Task: set the biaxial strain in the (010) plane so that the strain normal to the plane of Rb2TeO3 (C2/m) is 0.73 %, within 0.10 %. Method: PBEsol. Program: VASP. Calculations can be done at -2, -1, +1 and +2 % and at no other setting.

Run 1 is at -2 %. It gives 1.50 %. Result so far: too high. From physics, a crystal that is stretched in a plane usually gets thinner across it. The search therefore continues with -1 %, which gives 0.71 %. This is close enough. The search stops.